At which thickness of a film with (11-20) faces does ZnS (P6_3mc) reach an electron affinity of 3.668 eV, within 0.020 eV? We settle this with PBE calculations done in VASP. The setup allows runs at 3.8, 5.8, 7.7 and 9.6 Å only, and nothing in between.

At 7.7 Å, the starting point, the result is 3.615 eV. The result falls short of the target, but one run alone cannot show which way to move. We therefore ran 3.8 Å, which gives 3.212 eV. The direction was wrong. On the other side, at 9.6 Å, the result is 3.660 eV. The value is within the tolerance, and we stopped the search at this point, after three runs in total.